Here, 15 films with (11-20) faces are candidates for an ionisation energy of 3.2 eV, with a tolerance of 0.1 eV. Their ionisation energies are calculated singly with revPBE, run in SIESTA 5.4.2, until one fits. The geometries were not optimised in these calculations but taken from an earlier relaxation with PBEsol. The following table gives the band gap for every candidate, taken from earlier calculations.

```
candidate         crystal structure             film  band gap (eV)
MnCdTe2(11-20)                P-3m1            4.1 Å           0.66
Cd3TeSeS(11-20)                P3m1            4.3 Å           2.38
Si2Ge3Sn(11-20)                P3m1  4.1 Å, H-capped           2.20
Tl3AsSe3(11-20)                 R3m            9.7 Å           1.18
CaFeSO(11-20)                P6_3mc            7.5 Å           0.20
ScAlInN3(11-20)                P3m1            9.4 Å           0.45
CdHgTeS(11-20)                  R3m            8.7 Å           1.42
VGaC2(11-20)                 P6_3mc            6.6 Å           0.44
AgInTe2(11-20)                  R3m            8.8 Å           0.22
MgSnAs2(11-20)                  R3m            4.3 Å           1.36
ZrZnO3(11-20)                   R3c            7.9 Å           3.51
ZrSiC2(11-20)                P6_3mc            8.2 Å           0.93
ScZnAlO4(11-20)                 R3m            8.0 Å           3.37
Si5Sn(11-20)                   P3m1  4.0 Å, H-capped           2.16
Rb4PdPtC4(11-20)              P-3m1            8.0 Å           0.96
```

Previous results for films with (11-20) faces reveal that the band gap and the ionisation energy tend to rise together, those with a larger band gap mostly having a higher ionisation energy. This helps to narrow the search.

The first candidate is Si5Sn(11-20), whose ionisation energy comes out as 5.0 eV. The result exceeds the target, and the search turns to a smaller band gap. The choice is VGaC2(11-20), at 0.44 eV, which yields 3.9 eV. The last result lies above the target, which points to a crystal with a smaller band gap. CaFeSO(11-20), at 0.20 eV, produces 3.2 eV. This is the crystal the search was meant to find, and it took three runs to reach it.